We want to find the pressure that brings the minimum direct gap of H5C9SClO (P-1) to 2.00 eV, with a tolerance of 0.01 eV, using HSE06+D3 calculations in VASP 6.6.1. Only the settings 0, 0.5, 1 and 2 GPa are open to calculation, so the search proceeds over this list alone.

Our first run is made at 0 GPa, and it gives 2.08 eV. With the first setting taken from one end of the range, the value it gives is too high, and so the search can only continue in one direction. Moving on to 0.5 GPa, we obtain 2.04 eV. The straight line through the two latest runs meets the target at about 1.00 GPa. Taking the nearest available setting, 1 GPa, we find 2.00 eV. Since this is close enough to the target of 2.00 eV, no further runs are needed.